## Finding the strain along [100] under uniaxial stress at which Al2GaInO6 (Cm) reached a chosen band gap

We searched for the strain along [100] under uniaxial stress at which Al2GaInO6 (Cm) had a band gap of 2.384 eV, allowing a deviation of 0.007 eV. All runs used PBE in VASP 6.6.1. We could only run calculations at -1, -0.5, 0, +0.5 and +1 %, so we limited the search to these settings.

As a starting point we chose 0 %. The result was 2.305 eV. The result was too low. With only one point we could not know which way to go, so a second run at +0.5 % followed. It gave 2.270 eV. A linear estimate from the last two runs put the target near −1.13 %. We used −1 %, the closest setting we could take, and obtained 2.385 eV. The value lay within the tolerance, and the search was complete after three runs.